Calculations with PBE in VASP 6.6.1 were used to find the biaxial strain in the (10-10) plane that brought the mean nearest-neighbour distance of Ga2InBi3 (P3m1) to 2.848 Å, within 0.001 Å. Runs were possible only at 0, +0.75, +1.5 and +2.25 %.

Run 1 was made at +1.5 % and gave 2.841 Å. Since the value was too low and stretching a crystal usually moves its atoms apart, the setting was moved to +2.25 %. That run gave 2.848 Å. The result lay within the tolerance, so the search stopped there.